### Search over strain along [100] under uniaxial stress for a target volume per atom of TaNb3O8 (C2/m)

Calculations (MACE-MPA-0, MACE) are used to find at which strain along [100] under uniaxial stress the volume per atom of TaNb3O8 (C2/m) equals 12.222 Å³, to within 0.004 Å³. The available settings are limited to -2, -1, 0, +1 and +2 %.

Starting at 0 %, a value of 12.185 Å³ is found.

Because stretching a crystal usually gives it more volume, and the value obtained so far is too low, the search was moved to +1 %. This run gave 12.205 Å³.

By a straight line through the two latest results, the target lies at about +1.8 %. The run at +2 %, nearest to it, gives 12.224 Å³.

The result lies within the tolerance of the target, so the search was ended after three runs.